**Locating a crystal with a set formation energy among crystals of space group R3m**

The formation energy of 12 crystals of space group R3m is calculated one candidate at a time, with vdW-DF-C09 in SIESTA, until one reaches -0.653 eV/atom within 0.040 eV/atom.

Earlier calculations provide the volume per atom listed below for each candidate.

| candidate | volume per atom (Å³) |
|---|---|
| GaInSbAs | 29.35 |
| GaBSb2 | 23.52 |
| Ni2PtRu2Si10 | 14.69 |
| GaBAs2 | 18.44 |
| CoPdSeO | 13.94 |
| Ta5AlSiC3 | 13.36 |
| AlInTeSe2 | 25.17 |
| LiSbSO | 16.12 |
| Ni2PdRu2Si10 | 14.66 |
| Ga5As2P3 | 21.70 |
| Ti5AlSiC3 | 12.64 |
| GaBP2 | 16.03 |

Among crystals of space group R3m, those with a larger volume per atom have mostly had a higher formation energy in earlier results, and the search uses this. CoPdSeO is calculated first and gives -0.370 eV/atom. This is too high, so the next candidate has a smaller volume per atom: Ti5AlSiC3, with 12.64 Å³. It gives -0.919 eV/atom. The last two results, joined by a straight line, suggest a volume per atom of about 13.27 Å³. The nearest candidate still available is Ta5AlSiC3 at 13.36 Å³. It gives -0.632 eV/atom. That is close enough to the target, and this crystal is the one looked for.